Finding the biaxial strain in the (010) plane at which Ge3C (C2/m) reaches a chosen in-plane stress

This part asks at which biaxial strain in the (010) plane the in-plane stress of Ge3C (C2/m) comes to -2.584 GPa, with a tolerance of 0.500 GPa. To answer this, calculations were run with r2SCAN in the unnamed plane-wave code. It should be kept in mind that runs are possible only at -2, -1, +1 and +2 %.

Starting at +2 %, the calculated value is 4.595 GPa.

The current result is too high. From physics it is known that more stretching needs more tensile stress. Following this, the next run used -1 % and gave -2.539 GPa.

The result is within the tolerance, so the search is complete after two runs.